Ionisation energy of GeO2 (rutile) as a function of thickness of a film with (100) faces

For GeO2 (rutile), we searched for the thickness of a film with (100) faces at which the ionisation energy equals 8.305 eV to within 0.008 eV, using PBE+D3(BJ) as implemented in VASP 6.6.1. The geometries entering these calculations come from a prior relaxation with PBEsol. Runs could be performed only at 6.6, 8.9, 11.1 and 13.3 Å.

The search begins at 8.9 Å, with a result of 8.407 eV. This is too high, and a single run does not show in which direction to move, so a second run was made at 6.6 Å. It gives 8.457 eV. The last step took the value further from the target. Going the other way, to 13.3 Å, gives 8.305 eV. That result lies within the tolerance, so the search stops after three runs.

The following table gives the complete list of runs, kept in the order in which they were done.

| thickness (Å) | ionisation energy (eV) |
|---|---|
| 8.9 | 8.407 |
| 6.6 | 8.457 |
| 13.3 | 8.305 |